### Finding a target density among crystals that contain nickel

The search covers 11 crystals that contain nickel. Target: a density of 9.12 g/cm³, within 0.10 g/cm³. Each run is one PBEsol calculation in VASP for one candidate.

For every candidate, we already know the mean atomic mass:

| candidate | structure | mean atomic mass (u) |
|---|---|---|
| NiCuSn | I4/mmm | 80.3 |
| Ni4PtSi10 | R-3m | 47.4 |
| NiPtSiGe | Pmn2_1 | 88.6 |
| BaNi2As2 | I4/mmm | 80.9 |
| MnNiSi | Pnma | 47.2 |
| Li3Co2NiO6 | C2/m | 24.4 |
| CdNiSn8 | C222 | 112.1 |
| FeNi3 | Cu3Au type | 58.0 |
| CoNi6 | C2/m | 58.7 |
| ZrCoNi5Si6 | Cmm2 | 47.1 |
| YCoNi4 | Cmmm | 63.8 |

In crystals that contain nickel, mean atomic mass and density mostly rise together: a higher mean atomic mass goes with a higher density. Earlier results show this, and we use it here. The first candidate is CoNi6. Its density comes out at 9.41 g/cm³. Above the target. Next candidate: FeNi3, with a lower mean atomic mass of 58.0 u. Result: 9.09 g/cm³. The result is within the tolerance of the target. We have found the crystal.